Step by step: reaching a chosen minimum optical phonon frequency in Ti (hcp) by changing the strain along [1-100] under uniaxial stress

Here we search for the strain along [1-100] under uniaxial stress that gives Ti (hcp) a minimum optical phonon frequency of 108.4 cm⁻¹, with a tolerance of 0.6 cm⁻¹, by running PET-MAD-S 1.6 calculations in UPET. Runs are available at -1.5, -1, -0.5 and 0 % and at no other settings.

The first run, at 0 %, gives 119.9 cm⁻¹. The value from the first run, made at the end of the range, is too high. The remaining settings all lie on one side, so -0.5 % comes next. It yields 116.9 cm⁻¹. The straight line through our last two points crosses the target near -1.92 %. Running at -1.5 %, the closest setting, gives 108.2 cm⁻¹. We are now close enough to the target of 108.4 cm⁻¹, and the search is complete after three runs.

The table below lists every run described above, in the order in which it was made.

| strain (%) | min. optical phonon at Γ (cm⁻¹) |
|---|---|
| 0 | 119.9 |
| -0.5 | 116.9 |
| -1.5 | 108.2 |